## The band gap of crystals of space group I-42m: a search for a target value

We seek, among 10 crystals of space group I-42m, a crystal with a band gap of 0.573 eV. A deviation of 0.080 eV is accepted. Each candidate is calculated separately with HSE06, using VASP. The structures used here come from an earlier relaxation with r2SCAN. For every candidate, the mean atomic mass is already known. The table lists it.

```
candidate,mean atomic mass (u)
Al3InP4,39.96
K3AsS4,40.06
Al3InAs4,61.93
Sc2CuAgS4,48.70
Ag2HgSiTe4,119.35
BeAg2SnS4,58.96
SrAl2PbO6,44.48
Au3AsS4,99.26
Mg2AlAuTe4,97.87
Al3InSb4,85.35
```

Earlier results for crystals of space group I-42m show a pattern. Those with a higher mean atomic mass mostly have a smaller band gap. This guides the choice of candidates.

1. The starting candidate is SrAl2PbO6. The value obtained is 1.072 eV.
2. The result lies above the target. We therefore turn to a crystal with a higher mean atomic mass: BeAg2SnS4, at 58.96 u. Its value is 1.492 eV.
3. Contrary to the guide, BeAg2SnS4 took us further from the target. Evidently the mean atomic mass does not decide everything. We go on. To bring the value down, a crystal with a higher mean atomic mass is chosen. This is Al3InSb4 (85.35 u), which gives 1.579 eV.
4. This result for Al3InSb4 runs against the rule of thumb. Other factors besides the mean atomic mass play a part. The search proceeds. As the result exceeds the target, the next candidate should have a higher mean atomic mass. Ag2HgSiTe4, with 119.35 u, yields 0.594 eV.

With this result the target is met. The search ends here.